### Finding the biaxial strain in the (0001) plane that gives GaIn3Se2S2 (P3m1) a chosen volume per atom

The aim is to find the biaxial strain in the (0001) plane at which GaIn3Se2S2 (P3m1) has a volume per atom of 25.73 Å³, within 0.06 Å³. The runs were made with PBE+D3(BJ) in GPAW 26.7.0. The choice is limited to -3, -2, -1 and 0 %, since these are the only settings at which runs can be made.

A first run is made at -1 %. It gives 26.12 Å³. Here the value is too high, and stretching a crystal usually gives it more volume. This points to -3 % as the next setting, which yields 25.36 Å³.

The last two results, joined by a straight line, reach the target at about -2.0 %. A run at -2 %, the nearest setting, gives 25.74 Å³. This is close enough to the target to fall within the tolerance, and the search finishes with three runs.